### Finding the share of Hf replaced by Nb at which HfB2 (P6/mmm) reaches a target longitudinal speed of sound

We look for the share of Hf replaced by Nb at which HfB2 (P6/mmm) has a longitudinal speed of sound of 6.604 km/s. A difference of 0.090 km/s is allowed. The runs use PET-OMAD-S in UPET. Only a fixed set of settings can be used. These are 0, 25, 50, 75 and 100 %.

The first run, at 75 %, gives 7.931 km/s. The result is too high, and one run cannot tell us which way to move. At 25 % we get 6.971 km/s. By a straight line through the last two runs, the target lies near 6 %. The nearest setting is 0 %. It yields 6.656 km/s. This is close enough to 6.604 km/s. The search ends after three runs.

The next table gives every run from this text, from first to last.

```
share replaced (%)  longitudinal speed of sound (km/s)
75                                               7.931
25                                               6.971
0                                                6.656
```